Searching crystals of space group I-4 for a target formation energy

Which of these 14 crystals of space group I-4 has a formation energy of −0.6580 eV/atom, within 0.0600 eV/atom? I calculated the formation energy with PBEsol in GPAW 26.7.0, one candidate at a time. I collected the volume per atom of the candidates from earlier calculations in this table:

```json
[
  {"candidate": "AlInAg2Te4", "volume per atom (Å³)": 31.3},
  {"candidate": "ZrSnTe4", "volume per atom (Å³)": 35.7},
  {"candidate": "AlGaAg2Te4", "volume per atom (Å³)": 29.8},
  {"candidate": "MgCu2SnTe4", "volume per atom (Å³)": 29.2},
  {"candidate": "Ga4SiGeSe2", "volume per atom (Å³)": 23.6},
  {"candidate": "BaCaW2O8", "volume per atom (Å³)": 14.7},
  {"candidate": "AlGa4As5", "volume per atom (Å³)": 23.0},
  {"candidate": "Zn4SiGeO8", "volume per atom (Å³)": 11.7},
  {"candidate": "Si5GeN8", "volume per atom (Å³)": 10.0},
  {"candidate": "AlInCu2S4", "volume per atom (Å³)": 19.5},
  {"candidate": "ZrCuAgHgS4", "volume per atom (Å³)": 22.2},
  {"candidate": "BeCdSi2P4", "volume per atom (Å³)": 18.7},
  {"candidate": "Cu2ZnSnSe4", "volume per atom (Å³)": 22.7},
  {"candidate": "Cu2HgSnTe4", "volume per atom (Å³)": 29.4}
]
```

Among crystals of space group I-4, a larger volume per atom has mostly gone with a higher formation energy in earlier results, so I let that guide which candidate to try.

I started with Cu2ZnSnSe4, which gives −0.3690 eV/atom. That is too high, so next is a crystal with a smaller volume per atom: AlInCu2S4, with 19.5 Å³. It gives −0.6773 eV/atom. This crystal fits the target within the tolerance, and I stopped the search after two runs.